# On the pressure required for a given lattice parameter c in Si2Ge3Sn (P3m1)

The question addressed here is what pressure gives Si2Ge3Sn (P3m1) a lattice parameter c of 10.04 Å, allowing a deviation of 0.01 Å. It is answered by calculations with GFN1-xTB in tblite. Calculations are available only at 0, 1, 2 and 3 GPa.

The value obtained at 0 GPa, the starting point, is 10.08 Å. So far the value is too high. It is known that pressure usually shortens the lattice parameters. The search therefore continues with 1 GPa, and the result is 10.04 Å. This result is close enough to the target, within the stated tolerance, and the search ends at this point.